Our aim was to locate the biaxial strain in the (001) plane at which Hf3Ti2Nb2C7 (Imm2) has a density of 9.31 g/cm³, allowing a deviation of 0.02 g/cm³, and we did this through a series of PBEsol calculations in VASP 6.6.1. Our runs are restricted to -0.75, 0, +0.75 and +1.5 %, which means any answer must come from among these points.

At 0 %, the first calculation returned 9.53 g/cm³. The value obtained so far was too high, and since stretching a crystal usually lowers its density, the search moved to +0.75 %, which gave 9.43 g/cm³.

From a linear estimate based on the last two runs we expected the target at about +1.65 %, so we ran at +1.5 %, the closest setting available, and obtained 9.32 g/cm³. That is close enough to the target of 9.31 g/cm³, and no further runs were needed.